For Zr3Hf2O10 (R-3m), the aim is to find the biaxial strain in the (11-20) plane at which the volume per atom comes to 10.856 Å³ within 0.030 Å³. Calculations with SevenNet-l3i5+D3(BJ), carried out in SevenNet, settle the matter. It should be kept in mind that the available settings are restricted to -1.5, 0, +1.5 and +3 %, and no calculation can be performed between or beyond them.

Starting at 0 %, one obtains 11.011 Å³. It is known that stretching a crystal usually gives it more volume. With the current value too high, this fixes the side on which the search must continue, and the run with -1.5 % returned 10.848 Å³. This meets the target 10.856 Å³ within the tolerance, which concludes the search after two runs.